Finding the share of Se replaced by Te that gives HfPt3Se5S3 (single layer) a chosen lattice parameter b

Problem: find the share of Se replaced by Te for which the calculated lattice parameter b of HfPt3Se5S3 (single layer) lies within 0.02 Å of 13.00 Å. Method: CHGNet 0.3.0, in the chgnet package. Only the following settings are available for runs: 0, 40, 60, 80 and 100 %.

Starting at 60 %, we find 12.77 Å.

The value is below the target. With only one run we do not yet know the direction, so we try 100 % and obtain 12.99 Å.

We have reached the target of 13.00 Å within the tolerance, which ends the search.